Here the question is which of 12 films that contain sulfur reaches an ionisation energy of 5.973 eV within 0.080 eV, answered by calculating one candidate at a time with PBEsol in VASP 6.6.1. For reference, the table below lists the band gap of all candidates, taken from earlier calculations.

```
candidate         crystal structure                    film  band gap (eV)
BaAg2S2(11-20)                P-3m1                   8.6 Å          1.074
ZnS(11-20)                 wurtzite                  11.3 Å          2.552
Cd2SeS(10-10)                P6_3mc                   3.7 Å          1.647
SiS2(110)                     I-42d                  13.3 Å          2.392
MgPbS2(010)                    Pmmn                  11.4 Å          1.486
CdSbS2Br(010)                  C2/m                   5.9 Å          1.004
ScInSeS(11-20)                    –  7 Å, Se at the surface          0.994
Zn5SeS4(100)                   Imm2                   7.7 Å          2.357
PbSnS2(110)                  P4/mmm                   5.9 Å          1.295
K2HfSb2S6(10-10)                P-3                  17.6 Å          1.567
Sn2SeS(100)                  Pmn2_1                   8.2 Å          0.964
Zn4Se3S(11-20)                  R3m                   7.9 Å          2.040
```

Among films that contain sulfur, a larger band gap has mostly gone with a higher ionisation energy in earlier results, and the choice of candidates follows this trend. For CdSbS2Br(010), the first candidate, the result is 5.758 eV. Below target. Next is BaAg2S2(11-20), chosen for its larger band gap (1.074 eV), with the result 4.046 eV. Against the expectation from the band gap, BaAg2S2(11-20) moves the result away from the target, showing that other factors matter as well. Since the value falls short, a candidate with a larger band gap comes next. That is Zn5SeS4(100) (2.357 eV), which gives 5.968 eV. This matches 5.973 eV within the tolerance, and the search ends with this crystal.